This search looks for the biaxial strain in the (0001) plane that gives CuAuSn2 (P-3m1) a density of 9.718 g/cm³. The tolerance is 0.030 g/cm³. Each run uses PBEsol in GPAW. The search is limited to -1.5, 0, +1.5 and +3 %. Runs cannot be made at any other setting.

A first calculation at 0 % gives 10.134 g/cm³.

So far the result is too high. Since stretching a crystal usually lowers its density, the search moves to +3 %. That run gives 9.721 g/cm³. This lies within the tolerance. The search took two runs.